## Picking one of the crystals of three elements by its minimum direct gap

Which crystal should we pick? The candidates are 17 crystals of three elements. The goal is a minimum direct gap of 3.309 eV, within 0.100 eV. We compute the minimum direct gap of each candidate separately, with revPBE in SIESTA 5.4.2. We already know the formation energy of every candidate from earlier calculations. Here they are.

```
candidate                  formation energy (eV/atom)
BaSrO2 (P4/mmm)                               −2.6126
Sc3InN4 (R-3m)                                −1.4050
KNbO3 (Amm2)                                  −2.4503
Hf3TiO8 (I-42m)                               −3.3426
HfMoO5 (I4mm)                                 −2.3584
BPC2 (Pmm2)                                    0.1910
ZrP2S6 (Fdd2)                                 −0.7509
TiSi3O8 (R3m)                                 −2.6574
Ca4ZnO5 (I4/m)                                −2.5947
AlBiO3 (P6_3/mmc)                             −1.7445
Si2CO6 (C2)                                   −1.8489
SnSiO3 (cubic perovskite)                     −1.5503
Hf3SnO8 (I-42m)                               −2.9227
AlGa5P6 (Cm)                                  −0.4585
ZnPbS2 (P3m1)                                 −0.4909
CaPbO2 (Pmma)                                 −1.8657
WSnO5 (I4mm)                                  −1.5046
```

Among crystals of three elements, a higher formation energy mostly goes with a smaller minimum direct gap. This guides our choice.

Our first calculation is for Sc3InN4. It gives 1.724 eV. With the result below the target, the search moved to BaSrO2, whose formation energy is lower at −2.6126 eV/atom, and obtained 2.506 eV. Since the value is too low, a crystal with a lower formation energy is chosen next. This is Hf3TiO8, with −3.3426 eV/atom, and it gives 3.444 eV. Draw a straight line through the last two results. It puts the target at a formation energy of about −3.2375 eV/atom. Of the candidates left, Hf3SnO8 comes nearest, at −2.9227 eV/atom. It gives 3.342 eV. So this is the crystal that matches the target of 3.309 eV. The search ends.